## Lattice parameter a of W2Te3Se (Pm) as a function of share of W replaced by Nb

We want to know the share of W replaced by Nb at which W2Te3Se (Pm) has a lattice parameter a of 6.248 Å, to within 0.005 Å. The runs below were done with PBE+D3(BJ) in the unnamed code. Keep in mind that runs exist for 0, 6.25, 12.5 and 25 % only.

We start at 12.5 %, which gives 6.298 Å. Too high. Since one point says nothing about the direction, we make a second run at 25 %, which gives 6.348 Å. Wrong direction. The next run is on the other side, at 0 %, and gives 6.250 Å. Since this is within the tolerance, the search is complete.

All runs mentioned above appear in the table below, listed in the order in which they were made.

```
share replaced (%),a (Å)
12.5,6.298
25,6.348
0,6.250
```